**Worked example: finding the biaxial strain in the (0001) plane at which WMoSe4 (P-6m2) reaches a chosen band gap**

Here is a search problem. For WMoSe4 (P-6m2), at which biaxial strain in the (0001) plane does the band gap come to 0.903 eV within 0.020 eV? The runs use GFN1-xTB in tblite 0.8.0. For this exercise, a calculation can be done at -1.2, 0, +1.2 and +2.4 %, but not in between or beyond these values.

Run one is at 0 % and yields 1.104 eV. Since the result is too high and one point says nothing about the trend, we also try -1.2 %. This gives 1.138 eV. The last step went the wrong way, so we try +1.2 %, on the other side. This gives 0.899 eV. That is close enough to the target of 0.903 eV, and we can stop.